We look for the share of Ga replaced by Al at which GaInN2 (R3m) has a maximum zone-centre vibration frequency of 704.4 cm⁻¹, within 3.0 cm⁻¹, and run PBEsol calculations in the unnamed code to find it. Only 0, 33.3, 66.7 and 100 % are available as settings for the runs.

We begin with 33.3 %, which gives 691.1 cm⁻¹.

The value is too low. With only one run we cannot tell the direction, so a second run at 66.7 % follows and gives 703.1 cm⁻¹. With this result inside the tolerance, the search is complete.